The thickness of a film with (110) faces required for a target minimum direct gap in ZnSe (zinc blende)

To locate the thickness of a film with (110) faces that brings the minimum direct gap of ZnSe (zinc blende) to 2.057 eV (tolerance 0.010 eV), we carried out a series of revPBE+D3(BJ) calculations with VASP 6.6.1. The structures entering these calculations had been optimized with PBEsol. Calculations are available only at the following settings: 6, 8, 10 and 12 Å.

The first run, at 12 Å, gives 1.891 eV. The first run used the extreme setting and returned a value that was too low. This left settings on a single side of it, of which 10 Å was tried next. The result was 1.954 eV. The previous change moved the value toward the target without reaching it. Proceeding further, to 8 Å, yields 2.061 eV. The tolerance is thus satisfied, and the search terminates after three runs.